At what shear strain between [1-100] and [11-20] does the band gap of In2O3 (R-3c) come to 1.751 eV (within 0.004 eV)? To find out, we ran r2SCAN calculations in VASP 6.6.1. Only a fixed set of settings is available for runs, namely 0, +2.25, +4.5 and +6.75 %.

The first run, at +6.75 %, gives 1.679 eV.

With the first run at one end of the range and its value too low, the remaining choices all lie on one side. Running +2.25 % gives 1.754 eV.

This is close enough to the target of 1.751 eV, which ends the search after two runs.